Which of 11 crystals that contain niobium has a minimum direct gap of 1.3 eV, within 0.1 eV? We compute the minimum direct gap one candidate at a time with PW91 in GPAW. All crystal structures had been relaxed with PBEsol before these calculations. The mean atomic mass is already known for all candidates:

```
candidate,mean atomic mass (u)
CsLaNb2O7 (P4/mmm),52
Li2TaNbO6 (R3),38
Li2TaNbO6 (R-3),38
YNbO4 (P-4m2),41
Ta3NbO10 (P4mm),57
TaNb2SbO10 (P4mm),46
Li2NbSbO6 (R3),32
NaNbO3 (R3c),33
TaNbAg2O6 (R-3),59
TaNbO5 (I4mm),51
NbAsO4 (Cmmm),39
```

The choice is guided by earlier results for crystals that contain niobium: where the mean atomic mass is higher, the minimum direct gap is mostly smaller. Starting with Li2NbSbO6, the minimum direct gap comes out as 3.1 eV. Above the target, hence TaNbO5 next, whose mean atomic mass of 51 u is higher. Result: 1.3 eV. That matches 1.3 eV within tolerance, and this crystal is the one looked for, found after two runs.